Which of 12 crystals of space group P3m1 has a mean nearest-neighbour distance of 2.5263 Å, within 0.0300 Å? We calculate the mean nearest-neighbour distance with PBE in CP2K, one candidate at a time. The following table lists the candidates together with their known mean atomic mass.

| candidate | mean atomic mass (u) |
|---|---|
| Ta2VCN2 | 75 |
| B2AsN | 28 |
| In2BiP | 117 |
| Si2PbC3 | 50 |
| Ga2PN | 46 |
| Sc2AlInN4 | 36 |
| Li18Ga5Si3 | 21 |
| AlGa2As3 | 65 |
| CdHgS2 | 94 |
| Al2InAsP2 | 51 |
| HfTa2NbAl2Co6 | 87 |
| TiNbCN | 42 |

The choice is guided by earlier results for crystals of space group P3m1, in which a higher mean atomic mass mostly goes with a larger mean nearest-neighbour distance.

We start with In2BiP, which gives 2.6942 Å. This is too high, so we move to a crystal with a lower mean atomic mass: CdHgS2, with 94 u. It gives 2.5918 Å. We next take Ta2VCN2, whose mean atomic mass of 75 u is closest to the linear estimate of 79 u from the last two results. It gives 2.1708 Å. A linear estimate from the last two results places the target near a mean atomic mass of 91 u. The nearest remaining candidate is HfTa2NbAl2Co6 (87 u), which yields 2.5089 Å. The result is within the tolerance, so this is the crystal we were looking for.